This section determines the pressure that gives Si3Ge3N8 (Pm) a minimum direct gap of 3.437 eV, within 0.010 eV, from revPBE calculations in VASP 6.6.1. Before computing these values, we optimize the structures with PBEsol. The available settings are limited to 0, 2, 4 and 6 GPa.

At 6 GPa, the first calculation yields 3.713 eV. Because the first run already sits at the end of the available range and its result is too high, the search continues on the one remaining side with 2 GPa, which yields 3.531 eV. The last two runs define a straight line that meets the target at about -0.1 GPa. We therefore calculate at 0 GPa, the nearest option, which gives 3.433 eV. This value is within the tolerance, which ends the search.

The table below lists all runs described above in the order in which we performed them.

| pressure (GPa) | minimum direct gap (eV) |
|---|---|
| 6 | 3.713 |
| 2 | 3.531 |
| 0 | 3.433 |